Calculations with PBEsol in VASP 6.6.1 were run on 10 crystals that contain selenium, one at a time, to find one whose maximum zone-centre phonon frequency without LO shift reached 315.7 cm⁻¹ within 20.0 cm⁻¹. For each candidate the mean nearest-neighbour distance had been calculated before. The table gives these values.

```
candidate   structure  mean nearest-neighbour distance (Å)
Sn3TeSe2        P-3m1                                3.008
LiSbSe2          P3m1                                2.640
Th2SeN2        I4/mmm                                2.535
ZrHf3Se8        P-42m                                2.640
GaBiSeO6         P312                                1.900
Cd4Se3S         P-43m                                2.577
PtSn3SeS7         R3m                                2.472
ZnSe3C           R-3c                                2.007
MgCd3Se2S2        R3m                                2.547
MgPbTeSe          R3m                                2.909
```

Earlier results for crystals that contain selenium showed that those with a larger mean nearest-neighbour distance mostly had a lower maximum zone-centre phonon frequency without LO shift. This guided the choice of candidates. First candidate: LiSbSe2. Its maximum zone-centre phonon frequency without LO shift came out as 220.3 cm⁻¹. Below target, so the search went to PtSn3SeS7, whose mean nearest-neighbour distance of 2.472 Å is smaller. Result: 335.4 cm⁻¹. The value fell within the tolerance, so the search ended with this crystal.